The task is to find, among 10 crystals of space group Pm-3m, a crystal whose bulk modulus is 184.3 GPa within 6.0 GPa. I run PET-OMat-S in UPET 0.3.1 for one candidate after another. Here is the volume per atom of each candidate, as known from previous calculations.

| candidate | volume per atom (Å³) |
|---|---|
| Mn3InC | 12.028 |
| GaCo3N | 10.535 |
| Mg3AsH3 | 17.219 |
| Ti3GaN4 | 9.750 |
| CdSn3S4 | 24.025 |
| YAg3B | 18.003 |
| Ni4N | 10.309 |
| Li8TeS3 | 17.250 |
| Cd4Te3S | 27.026 |
| Ca3SiN | 22.204 |

I choose the candidates using a trend from earlier results: among crystals of space group Pm-3m, the bulk modulus is mostly lower where the volume per atom is larger.

Starting with Ti3GaN4, I find 250.9 GPa.

Too high. The next candidate should have a larger volume per atom, so I pick Li8TeS3 (17.250 Å³), which gives 33.2 GPa.

A straight line through the last two results puts the target at a volume per atom of about 12.044 Å³. Of the candidates left, Mn3InC comes nearest (12.028 Å³), and it gives 111.5 GPa.

I need a higher value, so I go to a crystal with a smaller volume per atom. For Ni4N, with 10.309 Å³, I get 201.4 GPa.

By a straight line through the two latest results, the target should lie at a volume per atom near 10.636 Å³. The remaining crystal closest to this is GaCo3N (10.535 Å³). Its result is 187.3 GPa.

With this result I have found the crystal I was looking for.